At which share of O replaced by C does the lattice parameter c of PbO2 (rutile) come to 3.4423 Å, within 0.0020 Å? This is determined with r2SCAN+rVV10 in the unnamed plane-wave code. Computations were restricted to 0, 3.12, 6.25 and 12.5 %.

Starting at 3.12 %, the result is 3.4162 Å.
The value is too low. Since a single run gives no direction, a second run follows at 12.5 %, giving 3.4421 Å.
The result matches the target of 3.4423 Å within tolerance, and no further runs are needed.